We look for a crystal with a band gap of 2.22 eV, allowing 0.10 eV. There are 13 candidates, all crystals that contain tin. The calculations use mBJ in VASP 6.6.1, one candidate at a time. The structures come from an earlier relaxation with PBEsol.

For every candidate, the mean atomic mass is already available:

| candidate | structure | mean atomic mass (u) |
|---|---|---|
| Hf2SnPbO6 | P4/mmm | 77.89 |
| Rb2HgSnTe4 | I-42m | 125.08 |
| HfSi2SnO8 | Immm | 40.11 |
| Si2SnCO8 | Immm | 26.24 |
| ZnSnSb2 | I-42d | 106.90 |
| Si2GeSnO8 | C2/m | 31.29 |
| Si5Ge6Sn | Cm | 57.91 |
| HfSn3O8 | C222 | 55.22 |
| Na2MgSn | P6_3/mmc | 47.25 |
| Ga2SnO4 | Ama2 | 46.02 |
| Cu2WSnO6 | R-3 | 52.56 |
| CsLuSn2O6 | I-42m | 64.13 |
| HgSn3Te3Se | Amm2 | 127.31 |

We choose by mean atomic mass. For crystals that contain tin, a higher mean atomic mass has mostly gone with a smaller band gap.

The first candidate is Ga2SnO4. Its band gap comes out as 4.04 eV. Above the target. The next candidate, CsLuSn2O6, has a higher mean atomic mass of 64.13 u. It gives 2.17 eV. This crystal matches the target. The search ends.